**Tuning the lattice parameter a of Mg2CdFeO4 (P4/mmm) by pressure**

For Mg2CdFeO4 (P4/mmm), we seek the pressure at which the lattice parameter a equals 3.918 Å within 0.003 Å, using PBEsol calculations in the unnamed plane-wave code. For reference, the available settings are 0, 2.5, 5, 7.5 and 10 GPa, and no others.

The first run, at 5 GPa, gives 3.936 Å.

The current value is too high. From physics, pressure usually shortens the lattice parameters, so the search steps to 7.5 GPa. This gives 3.920 Å. This falls within the tolerance, so the search is complete.